**Finding the strain along [111] under uniaxial stress that gives InP (zinc blende) a chosen volume per atom**

Suppose we need the volume per atom of InP (zinc blende) to be 25.257 Å³, within 0.010 Å³. We find the strain along [111] under uniaxial stress that achieves this by calculating with PBEsol in Quantum ESPRESSO at one setting after another. The available settings are -1.5, -1, -0.5 and 0 %. Any answer therefore has to be one of these values.

At 0 %, the starting point, the calculation yields 25.330 Å³.

The result so far is too high. Since stretching a crystal usually gives it more volume, the next setting should lie on the side that corrects this, so we ran −1 %, which gave 25.198 Å³.

A straight line through the last two runs reaches the target at about −0.55 %. The nearest available setting is −0.5 %, which gives 25.263 Å³.

That is close enough to the target of 25.257 Å³, and no further runs were needed. In total the search took three runs.